Which biaxial strain in the (10-10) plane gives Ga4PN3 (P3m1) a mean nearest-neighbour distance of 1.9714 Å, within 0.0020 Å? Each run is a PBE calculation in VASP 6.6.1. Calculations can be done at -4.5, -3, -1.5 and 0 % only.

At 0 % the calculation gives 2.0169 Å. The value so far is too high. Since stretching a crystal usually moves its atoms apart, the next setting is −3 %, which gives 1.9845 Å. A straight line through the last two runs reaches the target at about −4.2 %. Nearest available setting: −4.5 %, giving 1.9701 Å. This meets the target within the tolerance, and no further runs are needed.